At what biaxial strain in the (11-20) plane does the volume per atom of CoNiO2 (R-3m) come to 9.35 Å³, within 0.02 Å³? To find out, we ran PBE calculations in VASP at several settings. Runs are only possible at the following settings: -2.4, -1.2, 0, +1.2 and +2.4 %.

A first run at 0 % comes out at 9.27 Å³.

Our current value is too low. Physics points the way here: stretching a crystal usually gives it more volume. Following that, we moved to +1.2 % and obtained 9.36 Å³. This meets the tolerance, and the search is finished.